Which of the crystals that contain vanadium has the wanted shear modulus

Calculations with PET-OMat-S in UPET, done one candidate at a time, were used to find which of 10 crystals that contain vanadium has a shear modulus of 74.59 GPa, within 2.00 GPa. For reference, here is the formation energy of every candidate, taken from earlier calculations:

| candidate | formation energy (eV/atom) |
|---|---|
| ScZr2V (Pmm2) | 0.2208 |
| V2CuAuS4 (P-6m2) | -0.6133 |
| VNiCu (Imm2) | -0.0695 |
| NbVC2 (Imma) | -0.4345 |
| ScVInC (P-6m2) | -0.4563 |
| VCo2MoSb4 (P-6m2) | 0.0296 |
| VAu3 (Cu3Au type) | 0.0800 |
| V2Al3As3 (R32) | -0.0367 |
| NbVAs4 (Cm) | -0.4084 |
| VGaC2 (R3m) | 0.4053 |

The choice is guided by earlier results for crystals that contain vanadium, where a higher formation energy mostly came with a lower shear modulus.

Starting with NbVC2, the shear modulus comes out as 174.88 GPa. The result is too high. ScZr2V, whose formation energy is 0.2208 eV/atom and so higher, gives 20.57 GPa. From a straight-line estimate the target should lie at a formation energy of about -0.0086 eV/atom. Next is V2Al3As3 (-0.0367 eV/atom), giving 31.96 GPa. Too low, so next a crystal with a lower formation energy: NbVAs4 (-0.4084 eV/atom), which gives 80.66 GPa. Since the value is too high, a higher formation energy is needed. VNiCu, with -0.0695 eV/atom, gives 75.74 GPa. That is close enough to 74.59 GPa to be within the tolerance, so this crystal is the one sought.